Goal: find among 14 crystals of three elements a crystal whose effective electron mass is 0.33 mₑ, within 0.02 mₑ. Each candidate was calculated separately with PBEsol in ABINIT 10.8.3. The structures used here had been relaxed beforehand with PBE.

From earlier calculations we had the following values of minimum direct gap for the candidates.

| candidate | structure | minimum direct gap (eV) |
|---|---|---|
| MgSiO3 | R-3 | 5.735 |
| KAuTe5 | Ibam | 0.475 |
| YAlO3 | P3m1 | 2.812 |
| Rb2PtS2 | Immm | 1.706 |
| Al3AsP2 | P3m1 | 2.253 |
| Ca2PbBr6 | P-3m1 | 3.302 |
| BaSrF4 | P4/mmm | 6.459 |
| In2Ge2O7 | Fd-3m | 1.087 |
| Zn2TeSe | P3m1 | 0.383 |
| B2PN | P3m1 | 0.885 |
| LiAgF2 | Pmn2_1 | 1.547 |
| Sc2InN3 | P-3m1 | 2.062 |
| ScInN2 | P4/mmm | 0.595 |
| Zn2SeS | P-4m2 | 1.344 |

The choice followed earlier results for crystals of three elements, in which a larger minimum direct gap was mostly accompanied by a larger effective electron mass.

The first candidate was BaSrF4, and its effective electron mass came out as 0.53 mₑ.

The value was above the target. We moved to a smaller minimum direct gap and took MgSiO3 (5.735 eV), which gave 0.38 mₑ.

Since the result was too high, we chose Ca2PbBr6, with a smaller minimum direct gap (3.302 eV). Its result was 0.69 mₑ.

The result of Ca2PbBr6 moved away from the target despite its minimum direct gap, so the rule of thumb did not hold here. We continued. Since the result was too high, we chose KAuTe5, with a smaller minimum direct gap (0.475 eV). Its result was 0.34 mₑ.

This was the crystal we were looking for, so the search ended after four runs.